We want to know at which share of P replaced by C the lattice parameter a of Al5GaAs2P4 (Cm) comes to 14.4255 Å, give or take 0.0060 Å. The calculations were done with r2SCAN in VASP. Keep in mind that we can run it at 0, 8.33, 12.5 and 25 %, and at no other setting.

The first run, at 12.5 %, gave 14.4085 Å. That is too low, and from one run alone it isn't clear which way to go, so the second run was at 25 %. It gave 14.3919 Å. The result moved away from the target, so I went to the other side, to 0 %, which gave 14.5209 Å. The target lies between the results at 0 % and 12.5 %, so the next run was at 8.33 %, in between. It gave 14.4264 Å. This result is close enough to 14.4255 Å, so no further runs are needed. The search took four runs in total.